The question is which of 8 point defects in crystals that contain silicon has a substitution energy of 1.492 eV, to within 0.100 eV. The substitution energy is calculated for one candidate at a time with r2SCAN in the unnamed code. For each candidate, the change in volume per atom from previous calculations is listed below.

```
candidate  crystal structure                      defect  change in volume (%)
Mg2SiO4                P-3m1   F-doped, cell of 42 atoms                 1.865
Nb3Si                  Pm-3n  As-doped, cell of 32 atoms                 0.223
Si5Ge6Sn                P3m1  Bi-doped, cell of 48 atoms                 0.680
HfSi4C5                  I-4   B-doped, cell of 40 atoms                 1.134
SiO2                P4_2/mnm  Na-doped, cell of 48 atoms                 3.034
Si9Ge                    R3m  Al-doped, cell of 40 atoms                 0.676
HfSi                    Pnma  Nb-doped, cell of 32 atoms                −0.671
HfTiSi4                 Amm2  Zr-doped, cell of 54 atoms                 0.207
```

Previous results suggest that, for point defects in crystals that contain silicon, the substitution energy is mostly higher where the change in volume per atom is larger. Candidates are picked with this in mind. We begin with As-doped Nb3Si. Its substitution energy is calculated as −0.132 eV. As the result is below the target, the next candidate should have a larger change in volume per atom. Bi-doped Si5Ge6Sn, at 0.680 %, comes out at 1.015 eV. Since that is too low, B-doped HfSi4C5 is run next for its larger change in volume per atom (1.134 %). It gives 2.042 eV. Search closed without a match. On the results so far and the rule guiding the search, the crystal sought should have a change in volume per atom between 0.680 % and 1.134 %, but none of the untried candidates falls in that range. The nearest result was that of Bi-doped Si5Ge6Sn, at 1.015 eV.